This search covers 14 crystals that contain niobium, and the aim is a minimum direct gap of 1.43 eV within 0.10 eV. Candidates are calculated one by one with G0W0@PBE in VASP. Relaxation of the crystal structures had been done beforehand with PBEsol. Already known for all candidates, the mean atomic mass is listed below.

| candidate | mean atomic mass (u) |
|---|---|
| NbCoSn (half-Heusler) | 90.2 |
| LiNb2HO6 (R3) | 29.0 |
| NbCoPb (half-Heusler) | 119.7 |
| TaNb3N4 (C2) | 64.5 |
| K2TaNbO6 (Pmm2) | 44.8 |
| Nb2O5 (C2/m) | 38.0 |
| Nb2B2SO7 (Cm) | 29.3 |
| NbAlO4 (P2/c) | 30.6 |
| Cs2TaNbO6 (Fm-3m) | 63.6 |
| NbIn2SbO8 (P2) | 47.7 |
| Li2NbBiO6 (R3) | 41.2 |
| NbInO4 (P2/c) | 45.3 |
| RbNbO3 (Amm2) | 45.3 |
| LiNbO3 (R-3) | 29.6 |

Guiding the choice is a trend seen in earlier results for crystals that contain niobium, where a higher mean atomic mass mostly goes with a smaller minimum direct gap. A first calculation, for RbNbO3, yields a minimum direct gap of 4.34 eV. Too high. Next comes NbCoSn, whose mean atomic mass is higher, at 90.2 u, and its result is 1.61 eV. This is too high, so a crystal with a higher mean atomic mass is next: NbCoPb, with 119.7 u. It gives 1.50 eV. This crystal is the one the search was looking for, found after three runs.